This record asks which of 9 films with (110) faces that contain tellurium has a surface energy of 0.70 J/m², to within 0.01 J/m². The surface energy is calculated for one candidate at a time with PET-OMAD-S in UPET. Previous calculations supply the mean nearest-neighbour distance of each candidate, shown in the table that follows.

```
candidate      crystal structure    film  mean nearest-neighbour distance (Å)
TaTe4(110)                P4/mcc  18.4 Å                                2.856
MgHgTe2(110)               I-42d   6.8 Å                                2.752
Zr5Te4(110)                 I4/m  15.2 Å                                2.905
ZnTe(110)            zinc blende  15.0 Å                                2.602
Cs2Te(110)                  Pnma   9.7 Å                                3.665
CoTe2(110)                  Pa-3   8.9 Å                                2.482
AlCuTe2(110)               I-42d  10.8 Å                                2.549
Li2GaPTe(110)             P4/mmm   7.7 Å                                2.519
BeTe(110)            zinc blende   9.9 Å                                2.391
```

For films with (110) faces that contain tellurium, earlier results link a larger mean nearest-neighbour distance to a lower surface energy in most cases, so candidates were chosen with this in mind.

A first calculation for Cs2Te(110) returns 0.15 J/m². The value is below the target, so CoTe2(110) is chosen for its smaller mean nearest-neighbour distance of 2.482 Å. Its result is 0.70 J/m². The result lies within the tolerance, which makes this the crystal being looked for.